# Adjusting the strain along [001] under uniaxial stress to obtain a chosen volume per atom for Ba2TaBiO6 (Fm-3m)

This study searches for the strain along [001] under uniaxial stress that brings the volume per atom of Ba2TaBiO6 (Fm-3m) to 16.540 Å³, to within 0.020 Å³, using PET-OMat-S calculations in UPET 0.3.1. Runs can be performed at -2, -1, 0, +1 and +2 %, and at no settings in between.

Starting from 0 %, the first result is 16.385 Å³. At this point the result is too low. It is known that stretching a crystal usually gives it more volume. This points the search toward +1 %, where the value is 16.479 Å³. According to a straight line through the previous two runs, the target lies at about +1.6 %. At +2 %, the setting closest to this, the calculation gives 16.575 Å³. Both neighbouring settings, +1 % and +2 %, miss the tolerance, although the target of 16.540 Å³ lies between their results. The search therefore reports +2 % as the closest, with 16.575 Å³. Interpolating linearly between the two results gives an estimate of about +1.6 %.